At which pressure does the volume per atom of HfC (rock salt) come to 11.850 Å³, within 0.030 Å³? We run PBEsol calculations in CP2K to find out. At present the workflow accepts just the settings 0, 4, 8 and 16 GPa.

Our first run uses 0 GPa and returns 12.224 Å³.

The result so far is too high. Since pressure lowers the volume per atom, the search moves to 8 GPa, which gives 11.863 Å³. The result matches 11.850 Å³ within the tolerance, and the search stops after two runs.